Using LDA in VASP, we search for the biaxial strain in its plane that gives VPtSn2S8 (single layer) a work function of 6.022 eV, within a tolerance of 0.007 eV. Calculations can be done at -1.6, -0.8, 0, +0.8 and +1.6 % and at no other settings.

Starting at 0 %, we obtain 6.055 eV. The value is too high, and one run alone does not show the direction, so we add a run at -0.8 %. Result: 6.021 eV. This is within the tolerance, and no further runs are needed.